This section finds the biaxial strain in the (001) plane that gives GaAl3N4 (P-43m) a strain normal to the plane of 1.5 %. The tolerance is 0.2 %. PET-OMAD-S calculations in UPET are used. Runs are possible only at -2, -1, +1 and +2 %.

The search begins at +1 %, which gives -1.1 %. So far the value is too low. We know that a crystal that is stretched in a plane usually gets thinner across it. The search therefore moves to -2 % and obtains 2.1 %. From a straight line through the last two points, the target lies at about -1.4 %. The run at -1 % gives 1.1 %. No available setting meets the target. The results for the neighbouring settings -2 % and -1 % bracket 1.5 %, but both lie outside the tolerance. -1 % comes closest, at 1.1 %. Between the two, a straight line gives about -1.4 %.